Which of 14 crystals that contain cadmium has a band gap of 1.8 eV, within 0.1 eV? The band gap is calculated with PBE0@PBE in GPAW 26.7.0, one candidate at a time. The crystal structures had been relaxed beforehand with PBEsol. Each candidate is listed below with its mean atomic mass, which is already known.

| candidate | structure | mean atomic mass (u) |
|---|---|---|
| Cd4SiGeO8 | P3m1 | 48.45 |
| ZnCd2S3 | Cmc2_1 | 64.40 |
| ZrCdAu6S6 | R3 | 112.70 |
| Cs2Cd2Br3F3 | R-3m | 78.73 |
| ZnCdMo2O8 | P2 | 41.47 |
| Cd4Se3S | Cm | 89.83 |
| CdS | rock salt | 72.23 |
| CdPbSe2O6 | Pm | 57.35 |
| Y2CdSe4 | P-6m2 | 86.59 |
| CdGePbSe4 | I-4 | 101.16 |
| Mg3Zn6Cd3Se11S | P31m | 70.97 |
| Be2CdHgS4 | P3m1 | 57.41 |
| Mg2CdC3N6 | C2/m | 23.42 |
| Sr2CdTeO6 | C2/m | 51.12 |

As a guide, earlier data on crystals that contain cadmium show that the band gap is mostly smaller for those whose mean atomic mass is higher. For Mg3Zn6Cd3Se11S, the first candidate, the band gap comes out as 2.7 eV. Too high. Moving to a higher mean atomic mass, the next candidate is Cd4Se3S (89.83 u), with a result of 2.2 eV. A linear estimate based on the last two results points to a mean atomic mass of about 104.92 u, and CdGePbSe4, the nearest remaining candidate at 101.16 u, yields 2.7 eV. The result for CdGePbSe4 moved away from the target, contrary to the working rule, so the mean atomic mass does not determine the outcome alone. The search continues. Since the value exceeds the target, a crystal with a higher mean atomic mass is chosen next. This is ZrCdAu6S6, at 112.70 u, which gives 1.9 eV. The search ends here, since this crystal meets the target within the tolerance.